Films with (11-20) faces: identification of a crystal with a specified surface energy

Task: among 9 films with (11-20) faces, find one with a surface energy of 1.41 J/m² ± 0.07 J/m². Candidates are calculated one by one with MACE-MPA-0 in MACE 0.3.16. The table below lists the mean nearest-neighbour distance for each candidate, as obtained in earlier calculations.

```
candidate       crystal structure   film  mean nearest-neighbour distance (Å)
GaBSb2(11-20)                P3m1  4.0 Å                                 2.33
HfTiN2(11-20)               P-6m2  7.6 Å                                 2.08
Al2AsP(11-20)                P3m1  6.0 Å                                 2.36
LiMg7(11-20)                P-6m2  6.3 Å                                 3.10
TaWN2(11-20)                 P3m1  7.5 Å                                 1.97
MgZn2P2(11-20)              P-3m1  7.8 Å                                 2.46
AlWN2(11-20)                 P3m1  7.4 Å                                 1.90
ZrNbCN(11-20)                 R3m  8.0 Å                                 2.16
LaYS3(11-20)                 P3m1  6.7 Å                                 2.66
```

In earlier results for films with (11-20) faces, the surface energy is mostly lower where the mean nearest-neighbour distance is larger. This was taken as a guide for the search among films with (11-20) faces.

The first candidate is TaWN2(11-20). Its surface energy comes out as 1.04 J/m². To raise the value, AlWN2(11-20) is calculated (mean nearest-neighbour distance 1.90 Å, smaller): 1.46 J/m². With this result the search ends, since this crystal is the one being looked for.